The pressure at which ZrTi2GeO8 (Cm) reaches a target minimum direct gap

We search for the pressure that sets the minimum direct gap of ZrTi2GeO8 (Cm) to 4.58 eV within 0.01 eV. Each run uses HSEsol in VASP. Structural relaxation preceded these calculations and used r2SCAN. Calculations are available only at 0, 2.5, 5 and 10 GPa.

Our first run uses 5 GPa and returns 4.52 eV. The result lies below the target. A second run at 0 GPa is needed to find the direction. It yields 4.45 eV. A straight line through the last two runs reaches the target near 9.3 GPa. The nearest available setting is 10 GPa. It gives 4.58 eV. This agrees with the target within the tolerance, and the search ends.

A complete list of runs, in order of execution, follows.

```
pressure (GPa)  minimum direct gap (eV)
5                                  4.52
0                                  4.45
10                                 4.58
```